**Screening films that contain arsenic by electron affinity**

We calculate the electron affinity of 12 films that contain arsenic one after another, with LAK in VASP, until one lands within 0.020 eV of 3.948 eV. A prior relaxation with PBEsol supplies the structures used here. Earlier calculations give the band gap of each candidate:

| candidate | crystal structure | film | band gap (eV) |
|---|---|---|---|
| GaInAs2(100) | Pmn2_1 | 6.2 Å | 0.76 |
| Al3In2As2P3(11-20) | R3m | 8.1 Å | 1.84 |
| AlGa2Sb2As(010) | Imm2 | 8.5 Å | 0.99 |
| NaBeAs(11-20) | P6_3/mmc | 7.6 Å | 2.15 |
| In3Sb2As(100) | I-4m2 | 4.5 Å | 1.17 |
| Mg2AsCl(11-20) | R3m | 6.5 Å | 1.12 |
| InAs(10-10) | wurtzite | 14.9 Å | 0.99 |
| GaIn4As2P3(11-20) | R3m | 4.2 Å | 2.03 |
| Ga3SbAs2(11-20) | P3m1 | 8.3 Å | 1.19 |
| AlGaInAs3(11-20) | P3m1 | 8.2 Å | 1.54 |
| AlGaSbAs(11-20) | P3m1 | 4.2 Å | 1.90 |
| GaIn4SbAs4(11-20) | R3m | 8.6 Å | 1.32 |

For films that contain arsenic, earlier results link a larger band gap to a smaller electron affinity in most cases. The search uses this to pick candidates.

1. The first calculation treats GaIn4As2P3(11-20) and yields 3.532 eV.
2. The value is too low. Next comes Al3In2As2P3(11-20), with a smaller band gap of 1.84 eV, and it gives 3.946 eV.

The result matches the target of 3.948 eV within the tolerance. This is the crystal the search looks for.